## Finding the biaxial strain in the (0001) plane that gives YSc2In2N5 (R3m) a chosen in-plane stress

Which biaxial strain in the (0001) plane gives YSc2In2N5 (R3m) an in-plane stress of -10.54 GPa, within 1.00 GPa? Calculations with PET-MAD-S 1.6, carried out in UPET 0.3.1, settle this. No settings other than -3, -1.5, +1.5 and +3 % can be run.

A first run at +3 % gives 11.20 GPa. The value so far is too high. It is known that more stretching needs more tensile stress. The next run therefore uses +1.5 %, which gives 5.90 GPa.

A linear estimate from the last two results points to about -3.2 %. The closest setting that can be used is -3 %. It yields -14.03 GPa. The target is enclosed by the runs at -3 % and +1.5 %. The setting -1.5 % lies between these and is tried next. It yields -6.58 GPa. A linear interpolation between the results for -3 % and -1.5 % reaches the target of -10.54 GPa at about -2.3 %. That point lies between two available settings. Neither of them meets the tolerance. The closest result is -14.03 GPa, for -3 %.